Search for a given ionisation energy in films with (11-20) faces

The search covers 12 films with (11-20) faces for an ionisation energy of 4.6 eV, within 0.1 eV. Each candidate is run separately with LDA in SIESTA 5.4.2. Structures come from an earlier relaxation with PBEsol. From earlier calculations, the candidates have the following band gaps:

| candidate | crystal structure | film | band gap (eV) |
|---|---|---|---|
| MgGeO3(11-20) | R-3 | 9.9 Å | 2.49 |
| Al2AsP(11-20) | R3m | 13.8 Å | 0.82 |
| Li4CuAuSb2(11-20) | R3m | 11.3 Å | 0.24 |
| AlB3N4(11-20) | P3m1 | 5.4 Å | 2.40 |
| Si2GeSn(11-20) | P3m1 | 4.1 Å, H-capped | 2.78 |
| MgCdSe2(11-20) | P3m1 | 6.4 Å | 2.25 |
| CaAl2Si2(11-20) | P-3m1 | 8.3 Å | 0.33 |
| TiSiC2(11-20) | R3m | 9.5 Å | 0.72 |
| Si3Ge2Sn(11-20) | P3m1 | 8.0 Å, H-capped | 1.12 |
| Al2O3(11-20) | R3m | 6.0 Å | 4.02 |
| ZrZnO3(11-20) | R3c | 5.3 Å | 3.04 |
| NaLi5P2(11-20) | P3m1 | 4.3 Å | 0.85 |

Since a larger band gap has mostly meant a higher ionisation energy for films with (11-20) faces in earlier results, the next candidate is picked by its band gap.

Starting with NaLi5P2(11-20), the calculated ionisation energy is 2.7 eV. Since the result falls short of the target, the next candidate is chosen with a larger band gap. This is MgGeO3(11-20), with a band gap of 2.49 eV, and its calculation yields 7.1 eV. A straight line through the two latest results reaches the target at a band gap of about 1.56 eV. Next is Si3Ge2Sn(11-20), the closest left at 1.12 eV, giving 4.6 eV. This is the crystal that was wanted, and the search ends.